# Searching crystals of space group Cm for a target effective hole mass

The question is which of 15 crystals of space group Cm has an effective hole mass of 0.37 mₑ, within 0.03 mₑ. The effective hole mass is calculated with LDA in SIESTA, one candidate at a time. The calculations rest on structures relaxed earlier with PBE+D3(BJ).

Values of the band gap, known from earlier calculations, are given for each candidate in the table below.

```
candidate      band gap (eV)
W2MoSe3S3               0.81
WTeS                    0.86
W3MoS2O6                0.81
WMo2Se3S3               0.73
Hf2SeS3                 0.55
Mo3SeS5                 0.69
BiSbS3                  0.45
Ga3Te2Se                0.69
W3MoS4O4                0.72
ScSb3Te3Se3             0.34
WMo3Se4S4               0.72
W4Se5S3                 0.80
Sc2BiSbTe2Se4           0.45
Ga5InSe4S2              0.72
Mo3TeSe4S               0.67
```

Among crystals of space group Cm, a larger band gap mostly goes with a larger effective hole mass, according to earlier results. The search uses this trend to pick the next candidate.

1. W2MoSe3S3 comes first and gives 0.75 mₑ.
2. This is too high, so a crystal with a smaller band gap is next: Hf2SeS3, with 0.55 eV. It gives 0.37 mₑ.

After two runs, Hf2SeS3 gives 0.37 mₑ and meets the target.